The volume per atom of BaSrTi2O6 (Fm-3m) was to be brought to 12.891 Å³, within 0.020 Å³, by choosing the strain along [111] under uniaxial stress. Each run used CHGNet 0.3.0 in the chgnet package. Runs were possible only at -3, -1.5, 0, +1.5 and +3 %.

Run 1 was made at 0 % and gave 12.703 Å³.

The value so far was too low. Since stretching a crystal usually gives it more volume, the next run used +3 %, which gave 12.883 Å³.

As this lay within the tolerance, the search stopped here, having used two runs.